Calculations with Tersoff in LAMMPS 22 Jul 2025 are used to find the biaxial strain in the (110) plane at which the density of Si3Ge (P-4m2) equals 3.12 g/cm³ within 0.01 g/cm³. Runs are restricted to 0, +1.2, +2.4 and +3.6 %, and the search is confined to these settings.

A first run at +2.4 % yields 3.08 g/cm³.

It is known that stretching a crystal usually lowers its density. Because the current value is too low, the next run used +1.2 % and obtained 3.12 g/cm³.

Since the result is within the tolerance, the search ends.